The task here is to find the share of Au replaced by Pd that brings the shear modulus of Au (fcc) to 39.4 GPa, with a tolerance of 0.8 GPa. The answer comes from calculations with EAM using LAMMPS. Calculations are available only at the following settings: 0, 25, 50, 75 and 100 %.

At 0 %, the first calculation gives 27.5 GPa. Since the first run already sat at one end of the range of settings and its value was too low, the remaining candidates all lie on one side of it. Of these, 50 % comes next, and it gives 37.7 GPa. The direction was right, but the step was too small. A run further on, at 75 %, gives 41.5 GPa. The target of 39.4 GPa lies between the results for 50 % and 75 %, which are neighbouring settings, but neither result is within the tolerance. The closer of the two is 50 %, at 37.7 GPa. A straight line between the two results reaches the target at about 61 %.